## Tuning the lattice parameter b of NbIrRu2O8 (Imm2) through the pressure

Question: at which pressure does the lattice parameter b of NbIrRu2O8 (Imm2) reach 6.6445 Å, within 0.0050 Å? Calculations with MACE-MPA-0 in MACE answer it. Settings are limited to 0, 2.5, 5 and 10 GPa.

First run at 0 GPa: 6.6703 Å. Pressure usually shortens the lattice parameters. With the current value too high, the next setting is 5 GPa, which yields 6.6227 Å. A straight line through the last two runs reaches the target at about 2.7 GPa. The nearest available setting, 2.5 GPa, gives 6.6456 Å. With this result inside the tolerance, the search is complete.